### Selecting from crystals of space group P-6m2 a crystal with a chosen Fermi velocity

Here the search runs over 10 crystals of space group P-6m2. The aim is a Fermi velocity of 3.24 ×10⁵ m/s, within 0.09 ×10⁵ m/s, and each candidate is calculated separately with WC in FLEUR MaX-R8.1. The structures used here are not relaxed with the present method but had been relaxed earlier with PBEsol. The mean atomic mass is already known for all candidates. It is listed in the following table.

```
candidate  mean atomic mass (u)
WMoC2                        76
W2SiB                       102
ZrMoN2                       54
MnFe3                        56
HfVN2                        64
TiWC2                        64
Cu3Ru                        73
HfMoN2                       76
TiMoN2                       43
TaAlW                       131
```

Within crystals of space group P-6m2, earlier results show a higher mean atomic mass mostly paired with a higher Fermi velocity, and this is what guides the choice here. The first candidate is TiMoN2, whose Fermi velocity comes out as 2.70 ×10⁵ m/s. The result lies below the target. We therefore turn to a crystal with a higher mean atomic mass, namely MnFe3 (56 u), and obtain 3.22 ×10⁵ m/s. This crystal is therefore the one we were looking for.